Screening of crystals that contain lanthanum for a target effective hole mass

To identify which of 9 crystals that contain lanthanum reaches an effective hole mass of 1.0 mₑ within 0.1 mₑ, the effective hole mass is calculated candidate by candidate with PBEsol as implemented in the unnamed plane-wave code.

For each candidate, the band gap obtained in earlier calculations is given in the table below.

| candidate | band gap (eV) |
|---|---|
| LaSc2S4I (P4/mmm) | 0.69 |
| LaLuNb2S8 (I-4) | 0.87 |
| LaNbO4 (Pmc2_1) | 2.76 |
| LaBi2ClO4 (P4/mmm) | 1.16 |
| LaLuIn2O6 (I-42m) | 2.19 |
| LaIn2BiO6 (R32) | 1.95 |
| LaSc2S4Br (P4/mmm) | 0.68 |
| LaInSe3 (Pnma) | 0.89 |
| LaSc2S4Cl (P4/mmm) | 0.68 |

Among crystals that contain lanthanum, a larger band gap has been found in earlier results to go mostly with a larger effective hole mass, and the selection was guided accordingly.

Calculation of LaIn2BiO6 as the first candidate yields 1.9 mₑ.

This result is too high, so a crystal with a smaller band gap is taken next: LaSc2S4Br, with a band gap of 0.68 eV. It gives 0.6 mₑ.

The last two results, joined by a straight line, indicate a band gap of approximately 1.07 eV. The candidate closest to this, LaBi2ClO4 (1.16 eV), gives 1.0 mₑ.

The target of 1.0 mₑ is reached within the tolerance, and the search was completed after three runs with this crystal.